We searched 8 films with (001) faces for one with an ionisation energy of 4.2 eV, within 0.1 eV. Each candidate was calculated in turn with LDA in CP2K 2026.2. We took the structures from earlier relaxations with PBE.

For each candidate, the band gap is known from earlier calculations, as shown in the following table.

| candidate | crystal structure | film | band gap (eV) |
|---|---|---|---|
| Sc4InN5(001) | I4/m | 6.8 Å | 1.135 |
| AlGaS3(001) | C2/m | 13.8 Å | 1.238 |
| KIO4(001) | I4_1/a | 13.0 Å | 2.554 |
| TiO2(001) | – | 9 Å, O at the surface | 2.347 |
| PbSeO3(001) | P2_1/m | 12.8 Å | 3.107 |
| MgTiO3(001) | C2/m | 11.8 Å | 2.280 |
| SiGe6(001) | C2/m | 9.2 Å, H-capped | 0.765 |
| MgTi2O5(001) | Cmcm | 10.1 Å | 2.043 |

We guided the choice by a trend seen in earlier results for films with (001) faces. Those with a larger band gap mostly show a higher ionisation energy.

For MgTiO3(001), the first candidate, the ionisation energy is 8.4 eV.

The value is too high. The next candidate, SiGe6(001), has a smaller band gap of 0.765 eV and gives 4.2 eV.

With 4.2 eV, SiGe6(001) meets the target. This took two runs.